## Si3Ge3N8 (P-6): adjusting share of Si replaced by Sn to reach a chosen lattice parameter c

We determine the share of Si replaced by Sn for which the lattice parameter c of Si3Ge3N8 (P-6) equals 3.19 Å within 0.01 Å, and we do so by running PBE calculations in the unnamed plane-wave code. Our runs are limited to the settings 0, 33.3, 66.7 and 100 %.

At 0 %, our first run yields 3.02 Å. I start at one end of the range, and the result falls short. This leaves settings on one side only. With 66.7 %, the value becomes 3.19 Å. This meets the target of 3.19 Å within the tolerance, and the search finishes after two runs.